We look for the biaxial strain in the (001) plane at which Ga3InN4 (P-4m2) has a volume per atom of 12.185 Å³. A result within 0.020 Å³ of this counts as a match. All runs use PBEsol in Quantum ESPRESSO 7.5. The settings available to us are limited to -1.2, 0, +1.2 and +2.4 %, so the search has to stay within these values.

Our first calculation is at 0 %, and the result is 12.305 Å³.
At this point the result is too high. Here a basic fact helps us: stretching a crystal usually gives it more volume. Following it, we choose -1.2 % for the next run and obtain 12.172 Å³.
This is within the tolerance, so we stop. In total the search needed two runs.
To hit 12.185 Å³ exactly, we would need a setting of about -1.08 %, as an interpolation between the runs shows.